This page records a search for the strain along [0001] under uniaxial stress that brings the band gap of MgBe2N2 (P-3m1) to 4.048 eV (tolerance 0.008 eV), using LDA in GPAW. I used structures that had already been relaxed with PBEsol. I have -1, -0.5, 0, +0.5 and +1 % to choose from when setting up runs, and nothing in between.

I started at 0 %, which gives 4.131 eV.

The result is too high. I made a second run at -0.5 % to find the direction, and it gives 4.171 eV.

The linear estimate from the last two points is about +1.04 %. I ran the closest available setting, +1 %, and got 4.049 eV.

That is within the tolerance, so the search ends here.